Goal: find the biaxial strain in the (001) plane at which the minimum direct gap of SnO2 (rutile) is 2.697 eV, give or take 0.010 eV. The calculations are done with mBJ in VASP 6.6.1. All geometries were relaxed with PBEsol beforehand. Only a fixed set of settings is available for runs, namely 0, +0.75, +1.5 and +2.25 %.

Our first run is at 0 %, with a result of 2.874 eV. With the first run at one end of the range and its value too high, the remaining choices all lie on one side. Running +0.75 % gives 2.801 eV. Drawing a straight line through the last two results puts the target near +1.82 %. We run the closest setting, +1.5 %, and get 2.732 eV. The step helped but did not get us there, so we push on to +2.25 %, which gives 2.667 eV. Between the neighbouring settings +1.5 % and +2.25 %, the result passes 2.697 eV, but neither run is close enough to count. The best we have is +2.25 %, with 2.667 eV. If the result changed linearly between the two, the target would be reached at about +1.90 %.